### Which biaxial strain in the (010) plane gives FeB2 (Pnma) the density we want

This search looks for the biaxial strain in the (010) plane that gives FeB2 (Pnma) a density of 5.89 g/cm³, within 0.02 g/cm³. All runs use PET-OMat-S+D3(BJ) in UPET 0.3.1. Runs can only be done at the following settings: -2, -1, 0, +1 and +2 %.

We start at 0 % and get 6.08 g/cm³. We know that stretching a crystal usually lowers its density. With the current value too high, that points toward +1 %, which comes out at 5.99 g/cm³. From a straight line through the last two points, the target should be at roughly +2.1 %. At +2 %, the nearest setting, we get 5.90 g/cm³. This is close enough to the target of 5.89 g/cm³, which ends the search after three runs.